Share of Ta replaced by Sb required for a target lattice parameter a in NaTaO3 (cubic perovskite)

The question was at which share of Ta replaced by Sb the lattice parameter a of NaTaO3 (cubic perovskite) reached 3.971 Å, within 0.001 Å. It was answered with SevenNet-l3i5 calculations in SevenNet. Runs were available for 0, 33.3, 66.7 and 100 %, and only for these.

The first run, at 100 %, gave 3.960 Å. With the first run at the end of the range and its value too low, only one direction was left to search. The run at 33.3 % followed and returned 3.971 Å. This lay close enough to 3.971 Å, and the search was ended after two runs.